Which of these 9 crystals that contain sulfur reaches a maximum zone-centre phonon frequency without LO shift of 282.3 cm⁻¹ within 40.0 cm⁻¹? Running them in turn with PET-OMat-S+D3(BJ) in UPET. Mean atomic mass is already known for every candidate. Listed below.

```
candidate   structure  mean atomic mass (u)
GaIn3Se2S2       P3m1                    80
InS               R3m                    73
Zn7Se2S5          R3m                    55
WMo3Se2S6       P-6m2                    68
Al5AuS8         F-43m                    42
Li6HS2Br           C2                    19
ScHS2          Cmc2_1                    28
Cu4SiCS6           C2                    41
Mo4Te4Se3S       P3m1                    97
```

For crystals that contain sulfur, a higher mean atomic mass mostly goes with a lower maximum zone-centre phonon frequency without LO shift. That is from earlier results. We use it to pick the next candidate.

First calculation, Zn7Se2S5: 336.3 cm⁻¹. Over target, so higher mean atomic mass next. Candidate WMo3Se2S6, mean atomic mass 68 u. Result: 458.9 cm⁻¹. WMo3Se2S6 does not follow the rule. Other factors besides mean atomic mass matter. Going on. Over target, so higher mean atomic mass next. Candidate InS, mean atomic mass 73 u. Result: 287.4 cm⁻¹. This crystal is the one we wanted. Search done after three runs.